For GaInAsP (Pmm2), we search for the biaxial strain in the (001) plane that brings the mean nearest-neighbour distance to 2.4825 Å within 0.0010 Å. Each run is a PET-OMat-S calculation in UPET. Keep in mind that calculations can be run only at -1, -0.5, 0, +0.5 and +1 %, so the answer has to be one of these settings.

The search begins at 0 %, with a result of 2.4870 Å. The result so far is too high, and stretching a crystal usually moves its atoms apart. On that basis the search continues with −0.5 %, which returns 2.4821 Å.

The result lies within the tolerance, which completes the search after two runs. If we interpolate between the runs, the setting for exactly 2.4825 Å comes out at about −0.459 %.